Search log for Ga2AsP (P3m1): which biaxial strain in the (10-10) plane gives a maximum zone-centre phonon frequency without LO shift of 366.5 cm⁻¹, with a tolerance of 1.0 cm⁻¹? Each point is a PBEsol calculation in VASP. We can run at -3, -2, -1 and 0 %, with nothing in between.

The search starts at 0 %, which gives 349.9 cm⁻¹. Since the opening run already used the extreme setting and fell short, the search can only move one way from here. Running -1 % next: 358.6 cm⁻¹.

From the last two runs, a linear estimate gives roughly -1.9 %. The closest setting that can be run is -2 %, and it yields 366.9 cm⁻¹. Close enough to 366.5 cm⁻¹. Done after three runs.